The aim is to find the pressure at which the volume per atom of Y2Ti2S2O5 (I4/mmm) reaches 14.15 Å³, within 0.05 Å³. This is determined from PBEsol calculations in VASP. Results can be obtained for 0, 4, 8 and 12 GPa, and for no setting in between or beyond.

A first run at 12 GPa yields 13.57 Å³.

So far the result is too low. It is known that pressure lowers the volume per atom. This points to 8 GPa as the next setting, and it gives 13.86 Å³.

The last two runs define a straight line that meets the target at about 4.0 GPa. Running at the nearest available setting, 4 GPa, gives 14.18 Å³.

This is within the tolerance, and the search ends here.